Using CP2K with optB88-vdW, we searched for the pressure that brought the lattice parameter c of NbNiSi4 (F222) to 8.9608 Å, within a tolerance of 0.0080 Å. Only the settings 0, 2, 4, 6 and 8 GPa were available for the calculations.

We started at 2 GPa and obtained 8.9998 Å. The result was too high, so the next setting was taken on the side indicated by the relation that pressure usually shortens the lattice parameters. 6 GPa was then calculated, giving 8.9227 Å. A linear estimate from the last two runs placed the target near 4.0 GPa. The run at 4 GPa, the closest available setting, yielded 8.9601 Å. This value fell within the tolerance, so the search was concluded after three runs.

Each run reported above appears in the table below, listed in the order in which it was made.

```
pressure (GPa)	c (Å)
2	8.9998
6	8.9227
4	8.9601
```